### Which share of As replaced by Sb brings Al6As5P (Pm) to the target density?

Here we search for the share of As replaced by Sb at which the density of Al6As5P (Pm) equals 4.02 g/cm³ to within 0.03 g/cm³, using PBEsol in VASP. The settings we can compute are limited to 0, 40, 60, 80 and 100 %.

The first run, at 40 %, gives 3.74 g/cm³. This is below the target, and one point is not enough to show which way to move. A second run at 0 % gives 3.49 g/cm³. Drawing a straight line through the last two results puts the target at about 85 %. We run at 80 %, the closest setting available, and get 3.93 g/cm³. From a straight line through the two latest points, the target should lie near 96 %. At 100 %, the nearest available setting, we get 4.01 g/cm³. That is within the tolerance, so the search stops here.